We are given 12 crystals of three elements and wish to find one whose volume per atom lies within 0.600 Å³ of 24.374 Å³. The volume per atom is computed for a single candidate at a time, with PBEsol in VASP 6.6.1. We start from the following table, which gives the known mean atomic mass of each candidate.

| candidate | mean atomic mass (u) |
|---|---|
| ScNbO4 (P2_1) | 33.64 |
| AgSbF4 (Cmmm) | 50.94 |
| BaMn2Sn2 (I4/mmm) | 96.93 |
| Zn6Te5Se (Cmmm) | 92.44 |
| MnCdO3 (I4/mcm) | 43.07 |
| Y2InP3 (P-6m2) | 64.26 |
| Li4NF (I4_1/a) | 10.13 |
| BeGeSb2 (P3m1) | 81.29 |
| Mg2CdSn (F-43m) | 69.93 |
| Ga2InAs3 (C222_1) | 79.84 |
| Mn5Co4Ni (P4/mmm) | 56.91 |
| ZrAl2Cu (P4/nmm) | 52.18 |

Earlier results for crystals of three elements show that those with a higher mean atomic mass mostly have a larger volume per atom. We use this to guide the choice. Starting with Li4NF, the calculation gives 9.591 Å³. To bring the value up, we move to Mg2CdSn, whose mean atomic mass of 69.93 u is higher. Its result is 22.898 Å³. The straight line through the last pair of results reaches the target at a mean atomic mass of about 76.56 u. We therefore take Ga2InAs3, whose mean atomic mass is 79.84 u, and find 24.408 Å³. This is the crystal that meets the target of 24.374 Å³, and we stop after three runs.